## Biaxial strain in the (001) plane needed for a chosen mean nearest-neighbour distance in GaP (zinc blende)

We looked for the biaxial strain in the (001) plane at which the mean nearest-neighbour distance of GaP (zinc blende) comes to 2.3363 Å, allowing a tolerance of 0.0020 Å. Each run used AM05 in VASP 6.6.1. Calculations are available only at the following settings: -2.4, -1.2, 0, +1.2 and +2.4 %.

The first run, at 0 %, gives 2.3565 Å. The value so far is too high. Since stretching a crystal usually moves its atoms apart, the next setting to try is −2.4 %, which gives 2.3353 Å.

That is close enough to the target of 2.3363 Å, and the search ends. To hit 2.3363 Å exactly, interpolation between the runs suggests a setting of about −2.29 %.